For WSi3C4 (P3m1), the task is to locate the biaxial strain in the (0001) plane that gives a volume per atom of 11.080 Å³, with a tolerance of 0.010 Å³. The runs are done with SevenNet-0 in SevenNet. It is worth keeping in mind that the runs are limited to a fixed set of settings, namely 0, +0.75, +1.5 and +2.25 %.

The search begins at +2.25 %, where the value is 11.273 Å³. As stretching a crystal usually gives it more volume, and the present value is too high, the search moves towards +0.75 %. With this setting we obtain 11.077 Å³. With this value inside the tolerance, the search is complete after two runs. Interpolating between the calculated points gives about +0.773 % as the setting for exactly 11.080 Å³.